Selecting one of the crystals that contain aluminium by its effective hole mass

Which of 12 crystals that contain aluminium has an effective hole mass of 0.453 mₑ, within 0.040 mₑ? To answer this, we calculate the effective hole mass of one candidate after another with vdW-DF-C09 in SIESTA. It should be mentioned that the crystal structures had been relaxed with r2SCAN before these values were calculated. For each candidate, the band gap has already been calculated. The table gives these values.

```json
[
  {"candidate": "Al8Sb3As2P3 (Pm)", "band gap (eV)": 0.64},
  {"candidate": "Al3Ga3In2As8 (C2)", "band gap (eV)": 0.54},
  {"candidate": "BaZrAl2O6 (P2_1/c)", "band gap (eV)": 3.99},
  {"candidate": "BaZrAl2O6 (R32)", "band gap (eV)": 3.01},
  {"candidate": "Y2Sc2AlInN6 (Cm)", "band gap (eV)": 0.77},
  {"candidate": "Y2ScAl2InN6 (C2/m)", "band gap (eV)": 0.98},
  {"candidate": "Al3InAs4 (Amm2)", "band gap (eV)": 1.25},
  {"candidate": "Al7InSb3As2P3 (Pm)", "band gap (eV)": 0.51},
  {"candidate": "ZrAl2PbO6 (R32)", "band gap (eV)": 2.08},
  {"candidate": "Y2Al3InN6 (C2/m)", "band gap (eV)": 1.35},
  {"candidate": "CaZrAl2O6 (R32)", "band gap (eV)": 3.66},
  {"candidate": "Al5GaIn2As8 (Imm2)", "band gap (eV)": 0.80}
]
```

Among crystals that contain aluminium, a larger band gap has mostly gone together with a larger effective hole mass in earlier results. We use this tendency to choose among the candidates. For Y2ScAl2InN6, the first candidate, the effective hole mass is found to be 0.366 mₑ. As the result is too low, we proceed to Y2Al3InN6, whose band gap of 1.35 eV is larger. The calculation gives 0.470 mₑ. This meets the requirement, and the search is complete after two runs.